At what biaxial strain in the (100) plane does HfSeS (P2/m) get an in-plane stress of −5.08 GPa, within 0.50 GPa? Calculations with PBE+D3(BJ) in VASP 6.6.1 answer that. The available runs are at -3, -1.5, +1.5 and +3 %, and computing at any other setting was not possible.

A first run at +3 % yields 4.14 GPa. So far the result is too high, and more stretching needs more tensile stress. That points to −1.5 %, and running it gave −2.46 GPa. Based on a straight line through the previous two runs, about −3.3 % should do it. Running at −3 %, the nearest option, gives −5.20 GPa. That is within tolerance of the target, so the search stops here.